### Tuning the minimum direct gap of BaPO3 (P2_1/c) through the strain along [100] under uniaxial stress

The aim of this part of the work was to locate the strain along [100] under uniaxial stress for which the minimum direct gap of BaPO3 (P2_1/c) equals 5.191 eV within a tolerance of 0.005 eV. The calculations were carried out with PBEsol in VASP 6.6.1. Since runs are possible only at -1.5, 0, +1.5 and +3 %, the answer is restricted to these values.

At -1.5 %, the initial run gives 5.212 eV. With the first run at the edge of the range giving too high a value, the search could continue in one direction only, and the run at 0 % then gave 5.189 eV. This is close enough to the target of 5.191 eV to fall within the tolerance, which ended the search.